**Which of the crystals that contain lithium reaches the wanted Young's modulus**

The goal is to find, among 12 crystals that contain lithium, one with a Young's modulus of 53 GPa ± 4 GPa. Each candidate is calculated with MACE-MPA-0+D3(BJ) in MACE. The mean nearest-neighbour distance of each candidate is known from earlier calculations:

| candidate | mean nearest-neighbour distance (Å) |
|---|---|
| NaLiCr2F8 (Immm) | 1.97 |
| NaLiIn2Se4 (I-4) | 2.59 |
| CaLiSiHO4 (P2_1) | 1.59 |
| LiTaO3 (R3c) | 1.94 |
| Li4Sn2S5O (Cm) | 2.24 |
| Li4GaIn3Se8 (R3m) | 2.46 |
| LiAuO (I4/mmm) | 1.99 |
| SrCaLi8B4O12 (P2/m) | 1.65 |
| LiBiO3 (R-3c) | 1.95 |
| Li2CdGeO4 (C222_1) | 1.87 |
| CsLiNb2O6 (R3) | 2.03 |
| Li6AsPO8 (Pm) | 1.75 |

Among crystals that contain lithium, a larger mean nearest-neighbour distance has mostly gone with a lower Young's modulus in earlier results. The search uses this to pick candidates.

The first candidate is CaLiSiHO4, with a Young's modulus of 128 GPa. The result is above the target. We move to a larger mean nearest-neighbour distance and try CsLiNb2O6 (2.03 Å), which gives 55 GPa. It is the crystal that was looked for, found after two runs.